This section finds the biaxial strain in the (100) plane at which the density of Y2Si2O7 (C2/m) comes to 4.06 g/cm³, within 0.01 g/cm³, using calculations with PBEsol in VASP 6.6.1. Calculations are available only at -0.75, 0, +0.75 and +1.5 %.

The first run, at +0.75 %, gives 4.00 g/cm³. So far the value is too low. It is known that stretching a crystal usually lowers its density, and this points to -0.75 % as the next setting. The calculation there gives 4.06 g/cm³. Since the value is now within the tolerance, no further runs are needed. The search took two runs in all.